**Search over biaxial strain in the (0001) plane for a target band gap of Al5In2Sb2As5 (R3m)**

Target: band gap of Al5In2Sb2As5 (R3m) equal to 0.312 eV (tolerance 0.005 eV). Varied: biaxial strain in the (0001) plane. Method: PBE, VASP. Calculations are available only at -2, -1, 0, +1 and +2 %.

The first run, at 0 %, gives 0.270 eV. The value is below the target, and the direction of change is not yet known. A second run at +1 % gives 0.226 eV. A straight line through the last two runs reaches the target at about -1.0 %. The nearest available setting is -1 %, which gives 0.300 eV. The value moved toward the target but did not reach it, so -2 % is tried next. It gives 0.312 eV. This is within the tolerance, and the search ends.